Which of the crystals of space group C2 has the wanted band gap

Of 12 crystals of space group C2, I want the one whose band gap is 0.83 eV, within 0.20 eV. Calculations with HSE06@PBE in GPAW are done for one candidate at a time. These calculations start from structures relaxed earlier with r2SCAN.

The following table gives the known mean atomic mass for every candidate.

```
candidate      mean atomic mass (u)
Ge3SnO8                        38.7
Sn2SeS3                        68.8
Si3Ge2SnN8                     32.9
Zn6Te5S                        88.5
MgCdSi4Sn2O12                  33.9
Mg2Cd2HgTeSe4                  91.8
ZnCdHgS3                       79.1
Al2In3Sb5                     100.7
In5As2P3                       81.7
LaTa2AlS8                      65.4
Lu3Y3Ta2O14                    62.6
Na3LiNb4O12                    32.0
```

Among crystals of space group C2, the mean atomic mass and the band gap have mostly moved in opposite directions in earlier results: where the mean atomic mass is higher, the band gap is usually smaller. The search uses this as a guide.

Starting with MgCdSi4Sn2O12, the band gap is 4.42 eV.

The result is above the target. I turn to a crystal with a higher mean atomic mass, In5As2P3 (81.7 u), which gives 0.81 eV.

So this is the crystal that fits the target of 0.83 eV. The search ends after two runs.